The search concerns 14 crystals of space group Imm2 that contain sulfur, of which one with a band gap of 1.942 eV (within 0.090 eV) is wanted. Each band gap is calculated separately with mBJ in VASP. Relaxation of the structures had been carried out beforehand with PBEsol.

Each candidate is listed below with its mean atomic mass, known in advance.

```
candidate   mean atomic mass (u)
MgZn4Se4S                   63.4
CdHg2S3                    101.6
Mg7Se6S                     48.3
Zn3Hg2SeS4                  80.5
MgHg2Te2S                  118.8
Cd7Se6S                     92.3
Zn5TeSe3S                   72.3
CsAgP2S6                    49.5
Pb5Te2Se2S                 148.1
Cd2PbS3                     88.0
Zn7Se6S                     68.8
MgCd4Se4S                   82.2
CsTlP2S6                    59.2
CsInP2S6                    50.2
```

The choice is guided by earlier results for crystals of space group Imm2 that contain sulfur, in which those with a higher mean atomic mass mostly have a smaller band gap.

As the first candidate, Pb5Te2Se2S is calculated, and its band gap comes out as 0.737 eV. As the value is too low, CdHg2S3 is calculated next, its mean atomic mass being lower at 101.6 u. The result is 1.245 eV. The value lies below the target. The next candidate, MgCd4Se4S, has a lower mean atomic mass (82.2 u) and yields 2.252 eV. A straight line through the last two results places the target at a mean atomic mass of about 88.2 u. Of the remaining candidates, Cd2PbS3 comes nearest (88.0 u) and gives 2.712 eV. For Cd2PbS3, the value departs from the target against expectation. Evidently more than the mean atomic mass matters, and further candidates are calculated. As the value is too high, Cd7Se6S is calculated next, its mean atomic mass being higher at 92.3 u. The result is 1.993 eV. This crystal matches the target of 1.942 eV, and the search is stopped.